The aim is to find the share of P replaced by Sb at which AlInAsP (P3m1) has a mean nearest-neighbour distance of 2.497 Å, to within 0.005 Å. I use PBE in VASP. The settings I can compute are limited to 0, 33.3, 66.7 and 100 %.

Run one, at 100 %: 2.591 Å. My first run used the setting at one end of the range, and its result came out too high. That leaves only settings on one side, so I ran 66.7 % next, which gives 2.541 Å. A linear estimate from the two latest runs gives about 37 %. The closest setting I can use is 33.3 %. It gives 2.520 Å. Right direction, but too short a step. I continue to 0 % and get 2.500 Å. This meets the target within the tolerance, which ends the search after four runs.